We look for the biaxial strain in the (001) plane that gives Li2MnCoP2 (P-4m2) a volume per atom of 13.40 Å³, within 0.02 Å³, using PBE+rVV10L calculations in VASP 6.6.1. Keep in mind that calculations are possible at -1, -0.5, 0, +0.5 and +1 % only.

We start at 0 % and obtain 13.32 Å³.

So far the result is too low, and it is known that stretching a crystal usually gives it more volume. The search therefore continues with +0.5 % and obtains 13.40 Å³. With this, the result is within the tolerance and we stop after two runs.